This search covers 11 crystals that contain gallium. The goal is a minimum direct gap of 0.627 eV, within 0.100 eV. Candidates are calculated one at a time with r2SCAN in the unnamed code. Previous calculations provide the mean nearest-neighbour distance for all candidates. They are listed in the following table.

```
candidate       structure  mean nearest-neighbour distance (Å)
AlGa4P4N              R3m                                2.229
AlGa2N3                R3                                1.912
CaGaAsO            P6_3mc                                2.126
GaP           zinc blende                                2.361
Ga2In2AsP3           Pmm2                                2.440
GaInAg2Te4            I-4                                2.704
Ga3As2P            Cmc2_1                                2.391
Ga5In3N8             P3m1                                1.975
Al2GaInSbAs3           P1                                2.499
Y2ScGaN4               Cm                                2.175
AlGaO3               R-3c                                1.837
```

For crystals that contain gallium, earlier results link two properties. A larger mean nearest-neighbour distance mostly comes with a smaller minimum direct gap. We pick candidates with this in mind. The first calculation is for Ga3As2P. It gives 1.292 eV. We are above the target. Next is Al2GaInSbAs3, with a larger mean nearest-neighbour distance of 2.499 Å. Its result is 0.809 eV. The last result is too high. We therefore try GaInAg2Te4, whose mean nearest-neighbour distance of 2.704 Å is larger. This gives 0.659 eV. This is the crystal we were looking for. The search stops here.